## Finding the pressure that gives NaMnPO4 (Pnma) a chosen lattice parameter b

Which pressure gives NaMnPO4 (Pnma) a lattice parameter b of 6.123 Å? The tolerance is 0.009 Å. Runs with r2SCAN+rVV10 in the unnamed code settle this. The permitted settings are 0, 3, 6, 9 and 12 GPa. Runs at other settings are not possible.

Starting at 0 GPa gives a value of 6.304 Å. It is known that pressure usually shortens the lattice parameters. The value reached so far is too high. The next run therefore uses 3 GPa. Its result is 6.243 Å. The last two runs define a straight line. It meets the target at about 8.9 GPa. At 9 GPa, the nearest setting, the value is 6.154 Å. A straight line through the two latest points reaches the target at roughly 11.1 GPa. The setting 12 GPa comes closest. The run there gives 6.122 Å. The tolerance is met. The search is complete after four runs.